Runs with PBEsol in Quantum ESPRESSO are used to find the pressure at which VSi5C6 (P-4m2) has a lattice parameter c of 13.0984 Å, to within 0.0090 Å. Calculations are available only at the following settings: 0, 2.5, 5, 7.5 and 10 GPa.

At 0 GPa, the first run yields 13.1927 Å. As the result to date is too high, and because pressure usually shortens the lattice parameters, the search moves to 2.5 GPa. This gives 13.1433 Å. The last two runs, joined by a straight line, point to about 4.8 GPa. The nearest setting that can be used is 5 GPa, giving 13.0963 Å. The result agrees with the target of 13.0984 Å within the tolerance, so the search stops here.

The table below lists every run described above, in the order in which it was carried out.

| pressure (GPa) | c (Å) |
|---|---|
| 0 | 13.1927 |
| 2.5 | 13.1433 |
| 5 | 13.0963 |